The aim is a density of 10.20 g/cm³ for Pd2As (Cmc2_1), within 0.02 g/cm³, and the setting to vary is the biaxial strain in the (001) plane. Each run is an r2SCAN calculation in VASP. My calculations are limited to the following settings: -1.5, -0.75, 0, +0.75 and +1.5 %.

My first calculation is at -1.5 %. It gives 10.28 g/cm³. I have a value that is too high. Because stretching a crystal usually lowers its density, the next setting to try is 0 %, and it yields 10.13 g/cm³. If the value changed linearly, the target would be reached at about -0.70 %. The closest available setting is -0.75 %. It gives 10.20 g/cm³. This is near enough to 10.20 g/cm³, and the search is finished.

I collect every run from the steps above in the following table, in the order in which they were made.

```
strain (%)  density (g/cm³)
-1.5                  10.28
0                     10.13
-0.75                 10.20
```